At which strain along [001] under uniaxial stress does the mean nearest-neighbour distance of K2TaNbO6 (Pm) come to 2.0992 Å, within 0.0010 Å? Calculations with PBEsol, carried out in Quantum ESPRESSO 7.5, are used to answer this. Calculations can be carried out only at the following settings: 0, +1.5, +3 and +4.5 %.

The search begins at 0 %, where the result is 2.1075 Å.

The first run, at the extreme setting, gave a value that was too high, which leaves only one direction open. The run at +1.5 % comes next and yields 2.0986 Å.

The target is thus met within the tolerance, and the search concludes after two runs.

By interpolation between the runs, a value of exactly 2.0992 Å corresponds to about +1.40 %.